## Finding the share of Si replaced by Ge that gives Si3Sn (P3m1) the wanted volume per atom

For Si3Sn (P3m1), we look for the share of Si replaced by Ge at which the volume per atom comes to 25.070 Å³, allowing 0.100 Å³ either way. We use GFN1-xTB in tblite for each calculation. The available settings are 0, 33.3, 66.7 and 100 %, and runs can only be done at these values.

The calculation at 100 % comes first and gives 26.131 Å³. Here is what we know so far: the first run used the end of the range, and its value is too high. The remaining settings all lie on one side of it. Trying 66.7 % next, we get 25.319 Å³.

That was the right direction, but we are still short of the target. Going on to 33.3 % gives 25.070 Å³. The run at 33.3 % gives 25.070 Å³, which meets the target. We can stop here, after three runs.